Question: at which share of Ni replaced by Co does the mean nearest-neighbour distance of AlNi (CsCl type) reach 2.4599 Å, within 0.0020 Å? Calculations with PBEsol in GPAW 26.7.0 answer it. The set of possible settings is fixed. It consists of 0, 25, 50, 75 and 100 %.

A first calculation at 100 % yields 2.4507 Å.
A value that is too low at an end setting leaves one direction open. The search takes that direction. 50 % gives 2.4691 Å.
Draw a straight line through the last two results. It meets the target at roughly 75 %. Next run: 75 %, giving 2.4609 Å.
The tolerance is met. The search stops here.